At which pressure does the lattice parameter a of Si2SnC (Pmm2) reach 3.2251 Å, within 0.0070 Å? Calculations with PET-OMAD-S in UPET answer this. The choice of setting is restricted to 0, 3, 6, 9 and 12 GPa.

A first run at 0 GPa yields 3.3264 Å. The current value is too high. It is known that pressure usually shortens the lattice parameters, so the search moves to 6 GPa and obtains 3.2380 Å. The last step fell short in the right direction, so 9 GPa, further on, comes next: 3.2044 Å. The search ends without a match. Settings 6 GPa and 9 GPa are neighbours whose results bracket 3.2251 Å, yet both fall outside the tolerance. Closest is 6 GPa, at 3.2380 Å, and a straight line between the two results meets the target near 7.2 GPa.